Using revPBE in GPAW, we search 11 crystals of three elements for one with a shear modulus of 68.1 GPa, allowing a deviation of 2.0 GPa. Candidates are calculated one at a time.

Earlier calculations give the volume per atom for every candidate, as shown in the following table.

```
candidate                  volume per atom (Å³)
AlFe2Mo (Heusler)                        12.718
InAlSb2 (P-4m2)                          33.576
RbPbI3 (cubic perovskite)                54.720
Al2SbAs (P3m1)                           27.217
YPtBi (half-Heusler)                     25.935
YNiBi (half-Heusler)                     23.164
CsPbI3 (cubic perovskite)                55.469
TlPbI3 (cubic perovskite)                53.833
Mg4GeSn (P4/mmm)                         24.660
LiZnP (half-Heusler)                     16.321
LiZnAs (half-Heusler)                    18.262
```

Earlier results for crystals of three elements show that those with a larger volume per atom mostly have a lower shear modulus. We use this to guide the choice of the next candidate. First, we calculate CsPbI3. The result is 6.0 GPa. The value lies below the target. We therefore choose a crystal with a smaller volume per atom, namely AlFe2Mo (12.718 Å³), which gives 68.2 GPa. Since this is close enough to 68.1 GPa, we have found the crystal and stop here after two runs.